The question considered here is which of 14 crystals of three elements has a minimum direct gap of 10.92 eV, within 0.40 eV. The minimum direct gap is calculated for one candidate at a time with DSH in VASP. Before these calculations, the structures were relaxed with a different method, HSE06. Each candidate is listed below with its mean atomic mass, a quantity already known:

| candidate | structure | mean atomic mass (u) |
|---|---|---|
| SiGeO4 | F-43m | 27.45 |
| InAlN2 | P3m1 | 42.45 |
| InAsF6 | R-3 | 37.97 |
| InBN2 | R3m | 38.41 |
| SrPbO2 | P-3m1 | 81.70 |
| ZnSnO3 | R3c | 46.42 |
| GaAgO2 | R-3m | 52.40 |
| InPF6 | R-3 | 32.47 |
| BaZrN2 | P4/nmm | 64.14 |
| AlInAs2 | P3m1 | 72.91 |
| BaSiF6 | R-3m | 34.93 |
| BaGeF6 | R-3m | 40.49 |
| BaSnF6 | R-3m | 46.25 |
| Ba2ZrO4 | I4/mmm | 61.41 |

The choice follows a trend seen in earlier results for crystals of three elements, in which a higher mean atomic mass mostly goes with a smaller minimum direct gap. The first calculation concerns BaSiF6, and the result is 13.86 eV. This is too high, so a crystal with a higher mean atomic mass is taken next: BaSnF6, whose mean atomic mass is 46.25 u. It gives 11.18 eV. This crystal therefore meets the requirement, and the search ends.